## AlGa4P5 (R3m): biaxial strain in the (0001) plane required for a target band gap

Search over the biaxial strain in the (0001) plane for AlGa4P5 (R3m), target band gap 1.425 eV, tolerance 0.010 eV. Method PBEsol, program ABINIT 10.8.3. Settings that can be run are limited to 0, +0.8, +1.6 and +2.4 %.

The first calculation, at 0 %, yields 1.444 eV. The starting setting was the end of the available range, and its value was too high. The search can move in one direction only. Next: +0.8 %, giving 1.420 eV. The target was 1.425 eV, and this result is within tolerance. Done.